The question addressed here is at which pressure the mean nearest-neighbour distance of AlGa3P4 (Amm2) equals 2.306 Å to within 0.002 Å. Calculations with LDA in GPAW are used to answer it. The available runs are restricted to the settings 0, 1.5, 3, 4.5 and 6 GPa.

Starting at 0 GPa, the calculation returns 2.352 Å. As the current value is too high and pressure usually brings the atoms closer together, the search moves to 3 GPa. The result there is 2.328 Å.

A linear estimate from the last two runs places the target near 5.7 GPa. The closest setting available, 6 GPa, yields 2.307 Å. The value is within the tolerance of the target, so the search stops here, after three runs in total.